The aim of this part is to find the biaxial strain in the (001) plane at which the mean nearest-neighbour distance of Ba3PbO (Pm-3m) reaches 2.9070 Å, to within 0.0020 Å, using PBE+D3(BJ) calculations in Quantum ESPRESSO. Only the settings -2.4, -1.6, -0.8 and 0 % were available for the runs.

At 0 %, the first calculation gives 2.9578 Å. Physics gives a clear hint here: stretching a crystal usually moves its atoms apart. With the value too high, the next setting to try was −0.8 %, and it produced 2.9411 Å. The last two runs give a straight line that meets the target at roughly −2.43 %, and the run at the closest available setting, −2.4 %, gives 2.9080 Å. This value is sufficiently close to the target, and so no further runs were needed.